### A search for a wanted band gap among crystals of three elements

This search covers 10 crystals of three elements. The target band gap is 2.8 eV, with a tolerance of 0.1 eV. One candidate at a time is calculated with LDA, using GPAW 26.7.0. Before these calculations, the structures were relaxed with another method. That method was r2SCAN.

Before the search, the mean atomic mass is known for all candidates. Here are the values.

\begin{tabular}{lrr}
\hline
candidate & structure & mean atomic mass (u) \\
\hline
MgCd5S6 & Cm & 64.89 \\
GaCuSe2 & I-42d & 72.80 \\
BiPO4 & Cmcm & 50.66 \\
LaFeGe3 & I4mm & 82.53 \\
Zn3CdO4 & Cm & 46.57 \\
ZrSiO4 & F-43m & 30.55 \\
AlCoGe & P4/nmm & 52.85 \\
SnSiO4 & R-3m & 35.13 \\
Ag2PdO2 & Immm & 70.83 \\
AlInSe3 & R-3 & 75.74 \\
\hline
\end{tabular}

For crystals of three elements, earlier results link mean atomic mass and band gap. When the mean atomic mass is higher, the band gap is mostly smaller. This guides the search.

The first crystal tried is Ag2PdO2. The result is 0.0 eV.

Since the result is too low, the next candidate has a lower mean atomic mass. It is Zn3CdO4, whose mean atomic mass is 46.57 u. The calculation gives 0.3 eV.

The value is too low. We therefore choose a crystal with a lower mean atomic mass. That crystal is ZrSiO4, with 30.55 u. It gives 4.9 eV.

A linear estimate from the last two results points to a mean atomic mass of about 37.86 u. The closest remaining candidate is SnSiO4, with 35.13 u. Its result is 2.7 eV.

This crystal meets the target within the tolerance. No further candidates are needed.